Which biaxial strain in the (10-10) plane gives Al5InSb6 (P31m) a mean nearest-neighbour distance of 2.639 Å, within 0.002 Å? Runs with MACE-MPA-0+D3(BJ) in MACE 0.3.16 are carried out until this is settled. Only the settings -2.4, -1.2, 0, +1.2 and +2.4 % can be used in the calculations.

The first run, at 0 %, gives 2.664 Å. Because the current value is too high and stretching a crystal usually moves its atoms apart, the setting is moved accordingly. The run at -1.2 % gives 2.651 Å. A straight line through the last two runs reaches the target at about -2.3 %. The nearest available setting is -2.4 %, which gives 2.640 Å. This agrees with the target of 2.639 Å within the tolerance, which concludes the search after three runs.